Among 10 crystals that contain aluminium, we look for one whose band gap comes to 0.7 eV, allowing 0.1 eV. The band gap is obtained with HSE06 in the unnamed code, candidate by candidate. Relaxation of the crystal structures had been carried out with PBE before the present calculations. For every candidate the mean atomic mass is known in advance. The values are given below.

| candidate | mean atomic mass (u) |
|---|---|
| LaScAl2O6 (P-3m1) | 33 |
| AlGaIn2O6 (P-6m2) | 42 |
| AlIn2N3 (P6_3mc) | 50 |
| AlFe6AsN2 (I-42m) | 46 |
| Mg2Al3InS8 (R-3m) | 36 |
| InAlN2 (P4/nmm) | 42 |
| Al2GaSb2As (P3m1) | 74 |
| AlInCdO4 (R3m) | 45 |
| AlBiO3 (cubic perovskite) | 57 |
| AlGa2N3 (P6_3mc) | 35 |

In the search that follows, one guide is the trend seen earlier for crystals that contain aluminium: where the mean atomic mass is higher, the band gap is mostly smaller.

For AlBiO3, the first candidate, the calculation gives 2.7 eV.

This is too high, so a crystal with a higher mean atomic mass comes next: Al2GaSb2As, with 74 u. It gives 0.7 eV.

This crystal is the one sought, and the search ends after two runs.